Question: which of 16 crystals of space group R3m has an elastic constant C12 of 60.45 GPa, within 4.00 GPa? The elastic constant C12 is calculated one candidate at a time with GFN1-xTB in tblite 0.8.0. Known mean nearest-neighbour distances of the candidates, from earlier calculations:

| candidate | mean nearest-neighbour distance (Å) |
|---|---|
| Al4InP5 | 2.414 |
| Al2Ga5As6P | 2.455 |
| BN | 1.446 |
| Al3GaInP5 | 2.421 |
| Al3GaAs3P | 2.411 |
| Si4GePbN8 | 1.902 |
| Al2Ga3As2P3 | 2.422 |
| Ge3C | 2.175 |
| Al7As5P2 | 2.397 |
| Al2In5As3P4 | 2.511 |
| In7As5P2 | 2.606 |
| AlB3P2N2 | 1.821 |
| Al4SbAsP2 | 2.393 |
| HfTi3C3N | 2.118 |
| Ga7As5P2 | 2.470 |
| Ga2In5As3P4 | 2.522 |

In earlier results for crystals of space group R3m, mean nearest-neighbour distance and elastic constant C12 mostly move in opposite directions: a larger mean nearest-neighbour distance goes with a lower elastic constant C12. The next candidate is chosen on that basis.

The first candidate is AlB3P2N2. Its elastic constant C12 comes out as 133.54 GPa. Too high, so a crystal with a larger mean nearest-neighbour distance is next: Ge3C (mean nearest-neighbour distance 2.175 Å). It gives 87.23 GPa. A linear estimate puts the target at a mean nearest-neighbour distance of about 2.380 Å. Al4SbAsP2 comes nearest with 2.393 Å and yields 60.20 GPa. This crystal meets the target within the tolerance. The search stops here.